Calculations with SevenNet-0 in SevenNet 0.13.0 are used to determine the strain along [110] under uniaxial stress at which Mn2ZnAu (P4/mmm) attains a density of 9.70 g/cm³, to within 0.01 g/cm³. Runs are possible at no settings other than 0, +0.75, +1.5 and +2.25 %, so the question can be answered only to within the spacing of this set.

Starting at +2.25 %, one obtains 9.67 g/cm³.

It is known that stretching a crystal usually lowers its density. With the current value too low, this fixes the side on which the search must continue, and the run with +1.5 % returned 9.70 g/cm³.

The result falls within the tolerance of the target, and the search is complete after two runs.